## The formation energy of crystals that contain bismuth: picking a crystal that meets a target

We are looking for a formation energy of -0.17 eV/atom, within 0.03 eV/atom, among 13 crystals that contain bismuth. The formation energy is calculated for one crystal at a time, with PET-OMat-S in UPET 0.3.1. From earlier calculations we already know the mean nearest-neighbour distance of every candidate:

| candidate | structure | mean nearest-neighbour distance (Å) |
|---|---|---|
| Pb2BiAsS6 | C2/m | 2.5756 |
| CaPbBi2 | P4/mmm | 3.4899 |
| TaNb3Ge4Bi2Sb2 | I4mm | 2.7977 |
| Cd2Bi | P6/mmm | 3.0903 |
| InNi3AgBi | P-6m2 | 2.6534 |
| LiTl2Bi3Se6 | C2/m | 2.9794 |
| BiSb3Te4Se2 | Cm | 2.9759 |
| Bi3N5 | Imm2 | 2.2396 |
| TiCo2Bi | Heusler | 2.6958 |
| Na2BiSbTeS3 | Cm | 2.8311 |
| Ga3BiSbP | P3m1 | 2.5606 |
| In6Bi2Sb3P | Cm | 2.7905 |
| Ga2Au4Sn4BiSb | P-42m | 2.8640 |

This trend holds for crystals that contain bismuth in earlier results: a larger mean nearest-neighbour distance mostly comes with a lower formation energy. It helps us decide which candidate to try.

We start with InNi3AgBi, which gives 0.23 eV/atom.

Since the result exceeds the target, the next candidate has a larger mean nearest-neighbour distance. This is Ga2Au4Sn4BiSb (2.8640 Å), which gives -0.12 eV/atom.

That's above the target. Next is BiSb3Te4Se2, whose mean nearest-neighbour distance is larger at 2.9759 Å, and it gives -0.20 eV/atom.

The result is close enough, so the search can stop here with this crystal.